Which of 8 crystals of space group P3_221 has a volume per atom of 13.3 Å³, to within 0.6 Å³? Calculations with MACE-MPA-0 in MACE 0.3.16, one candidate at a time, answer this.

For every candidate, the mean atomic mass is known in advance and is listed below.

| candidate | mean atomic mass (u) |
|---|---|
| HgTe | 164.09 |
| HfO2 | 70.16 |
| AlNO4 | 17.50 |
| CO2 | 14.67 |
| AlBiO4 | 49.99 |
| SiSe2 | 62.01 |
| GeO2 | 34.88 |
| SiO2 | 20.03 |

In earlier work on crystals of space group P3_221, the volume per atom has generally been larger where the mean atomic mass is higher, so we pick candidates with that in mind.

We start with HfO2, which gives 22.9 Å³.

This is above the target, so we move to a crystal with a lower mean atomic mass, namely AlNO4 (17.50 u), which gives 10.3 Å³.

The last two results, taken on a straight line, reach the target at a mean atomic mass of approximately 30.04 u. The candidate closest to this value is GeO2 (34.88 u), for which the result is 14.4 Å³.

From a straight line through the last two results, the mean atomic mass we want is about 30.22 u. The nearest remaining candidate is SiO2 (20.03 u), giving 13.4 Å³.

This is the crystal we were looking for, so the search ends here.